Using PBEsol in Quantum ESPRESSO, candidates from 9 films with (010) faces are calculated in turn to find an electron affinity of 3.213 eV, within 0.050 eV.

Band gap of each candidate, from earlier calculations:

| candidate | crystal structure | film | band gap (eV) |
|---|---|---|---|
| Hg4TeSeS2(010) | Cm | 10.8 Å | 0.4 |
| GaInN2(010) | – | 12 Å, In at the surface | 0.5 |
| SiGe(010) | Imm2 | 19.4 Å, H-capped | 0.3 |
| HfGeO4(010) | P2_1/m | 5.8 Å | 4.4 |
| ZrSiN2F2(010) | – | 7 Å, F at the surface | 2.7 |
| Si3GeH(010) | – | 13 Å, H-capped, H at the surface | 0.5 |
| AlGa3As2P2(010) | Cm | 7.9 Å | 1.1 |
| Zn2NCl(010) | Pna2_1 | 3.6 Å | 1.9 |
| YIn2Cu3O6(010) | C2/m | 15.2 Å | 0.8 |

Among films with (010) faces, a larger band gap has mostly gone with a smaller electron affinity in earlier results, so that guides which candidate to try.

A first calculation for Si3GeH(010) gives 3.897 eV. The value lies above the target. A larger band gap is called for, and Zn2NCl(010), at 1.9 eV, gives 3.801 eV. That is too high, so the next candidate should have a larger band gap: ZrSiN2F2(010), with 2.7 eV, which gives 3.246 eV. Found after three runs: this crystal is within the tolerance of the target value.